At what biaxial strain in the (001) plane does the volume per atom of LiNbSO2 (Cc) come to 14.13 Å³, within 0.02 Å³? Calculations with SevenNet-0 in SevenNet 0.13.0 answer this. The available settings are limited to 0, +0.75, +1.5 and +2.25 %.

Starting at 0 %, the result is 14.01 Å³. Our current value is too low, and stretching a crystal usually gives it more volume. The search therefore moves to +1.5 %, which gives 14.22 Å³.

A linear estimate from the last two runs points to about +0.86 %. The nearest setting we can use is +0.75 %, and it gives 14.12 Å³. That is within the tolerance, so the search ends here.